# Si2SnO6 (C2): biaxial strain in the (001) plane for a specified volume per atom

The biaxial strain in the (001) plane that brings the volume per atom of Si2SnO6 (C2) to 14.481 Å³ ± 0.030 Å³ is sought, using PBE in GPAW. Runs are possible only at -2.4, -1.6, -0.8 and 0 %.

A first calculation at 0 % yields 14.853 Å³.

The value is too high. Since stretching a crystal usually gives it more volume, the next run uses -1.6 %, which gives 14.485 Å³. With this result inside the tolerance, the search ends. It took two runs.